One candidate at a time, r2SCAN+D4 calculations in VASP give the band gap of 13 crystals that contain aluminium, until one reaches 3.402 eV within 0.100 eV.

Known from earlier work, the mean nearest-neighbour distance of each candidate is shown below.

<table>
<tr><th>candidate</th><th>structure</th><th>mean nearest-neighbour distance (Å)</th></tr>
<tr><td>Al3Cu</td><td>P4/mmm</td><td>2.624</td></tr>
<tr><td>Al2AsP</td><td>R-3m</td><td>2.543</td></tr>
<tr><td>Al5GaAs5P</td><td>Cm</td><td>2.421</td></tr>
<tr><td>AlSe</td><td>C2/m</td><td>2.450</td></tr>
<tr><td>AlBiO3</td><td>R3c</td><td>1.961</td></tr>
<tr><td>AlSbO4</td><td>I-4</td><td>1.767</td></tr>
<tr><td>LiAl2AgO4</td><td>P-6m2</td><td>1.873</td></tr>
<tr><td>AlGa3BiAs3</td><td>Amm2</td><td>2.482</td></tr>
<tr><td>AlP</td><td>wurtzite</td><td>2.360</td></tr>
<tr><td>Al2CuAgO4</td><td>P-6m2</td><td>1.912</td></tr>
<tr><td>BaAl4</td><td>I4/mmm</td><td>2.856</td></tr>
<tr><td>Al2GaInSb4</td><td>P-4m2</td><td>2.685</td></tr>
<tr><td>AlGaPN</td><td>R3m</td><td>2.059</td></tr>
</table>

For crystals that contain aluminium, previous calculations show a trend: as the mean nearest-neighbour distance rises, the band gap mostly falls. A larger mean nearest-neighbour distance therefore suggests a smaller band gap.

First comes Al5GaAs5P, whose band gap is 1.719 eV. To raise the result, we choose AlBiO3, whose mean nearest-neighbour distance of 1.961 Å is smaller. The calculation gives 3.348 eV. This crystal is therefore the one sought, and the search ends after two runs.